In this part we want to find the strain along [010] under uniaxial stress at which the uniaxial stress of FePI (Pmn2_1) reaches -1.35 GPa, within 0.20 GPa. To answer this we ran calculations with PBEsol in GPAW. Our choice was restricted to the settings we could actually run, which were -2, -1, +1 and +2 %.

The first run, at -1 %, gives -0.95 GPa. Our current value is too high. From physics we expect that more stretching needs more tensile stress. Following that, we chose -2 %, and it gave -1.96 GPa. We could not find a setting that hits -1.35 GPa within the tolerance. It sits between the results of the neighbouring settings -2 % and -1 %. Of these, -1 % comes closest with -0.95 GPa. Drawing a straight line between them suggests the target would be reached at about -1.4 %.